The search covers 8 crystals that contain scandium, with the goal of a minimum optical phonon frequency of 246.74 cm⁻¹ within 5.00 cm⁻¹. One candidate at a time is calculated with r2SCAN, run in the unnamed code.

The table below gives the bulk modulus of each candidate, taken from earlier calculations.

```
candidate           bulk modulus (GPa)
ScGa5N6 (R3)                     183.8
Y2ScInN4 (I-4m2)                 178.7
ScAlGa2N4 (P-42m)                182.7
Y2Sc2Si3 (P-6m2)                  64.9
YSc2N3 (I4/mmm)                  189.9
ScInN2 (P-3m1)                   159.6
ScAl3O6 (R3)                     228.5
LiScCo4Se8 (F-43m)                78.1
```

Previous work on crystals that contain scandium indicates that a higher bulk modulus usually accompanies a higher minimum optical phonon frequency. This relation helps decide which candidate to try next.

For Y2Sc2Si3, the first candidate, the result is 44.91 cm⁻¹. To raise the value toward the target, we move to a higher bulk modulus with ScAl3O6, whose bulk modulus is 228.5 GPa. Its result is 246.19 cm⁻¹. This is the crystal the search was looking for, so no further candidates need to be checked.